**Which of the crystals of three elements meets a target band gap**

Here the question is which of 15 crystals of three elements reaches a band gap of 3.00 eV, within 0.10 eV. We answer it by calculating one candidate after another with LDA in GPAW 26.7.0. The structures we use had previously been relaxed with a different method, HSE06+D3. We already know the mean atomic mass of every candidate and list it below.

```
candidate         mean atomic mass (u)
AgC2N3 (Cmcm)                       29
Bi2Se2S (R-3m)                     122
H3SeC4 (P2_1/c)                     16
Bi3SbS8 (Cm)                        84
GaHgCl4 (P-1)                       69
AlGa3Te10 (P1)                     108
CuC2N3 (Cmcm)                       22
ZrSn3Se8 (P-3m1)                    90
BiSbS4 (Cm)                         76
Al3GaTe10 (P1)                     102
CdH6C2 (P2_1/c)                     16
MgPSe3 (R-3)                        58
Ga2SnI6 (R3)                       113
CuCN (P6mm)                         30
SiBiTe3 (R-3)                      124
```

Earlier results for crystals of three elements show that those with a higher mean atomic mass mostly have a smaller band gap, and this guides the choice of the next candidate. The first candidate is SiBiTe3, and its band gap is 0.70 eV. Since the value is too low, the search moves to AgC2N3, whose mean atomic mass is lower at 29 u. Its result is 2.94 eV. With this result, the search has found the crystal it looks for.